Aim: the pressure that brings the band gap of MgH2O2 (P-3m1) to 5.87 eV, within 0.03 eV. Method: r2SCAN+D3(BJ) in GPAW. My calculations are restricted to the settings 0, 1.5, 3 and 6 GPa, so I cannot evaluate any value in between.

At 0 GPa, the first calculation yields 5.37 eV. The first run, at the extreme end of the available settings, gave a result that was too low, so only the settings on one side of it remain. I continue with 3 GPa, which gives 5.66 eV. From a straight line through the last two results, I expect the target near 5.2 GPa. At 6 GPa, the nearest setting I can use, the result is 5.89 eV. This is within the tolerance, so I stop here.